The biaxial strain in the (001) plane that brings the minimum optical phonon frequency of Ag3Pt (Cu3Au type) to 92.86 cm⁻¹ ± 0.80 cm⁻¹ is sought, using EAM in LAMMPS. Calculations can be set up at 0, +0.75, +1.5 and +2.25 % and at no other settings.

The first run, at 0 %, gives 103.02 cm⁻¹. The first run already used a setting at the end of the range, and its value came out too high. That leaves only the settings on one side of it, so the next run uses +0.75 %. It gives 98.63 cm⁻¹.

A straight line through the last two runs reaches the target near +1.74 %. The nearest available setting, +1.5 %, gives 93.41 cm⁻¹. That meets the target within the tolerance. The search stops here after three runs.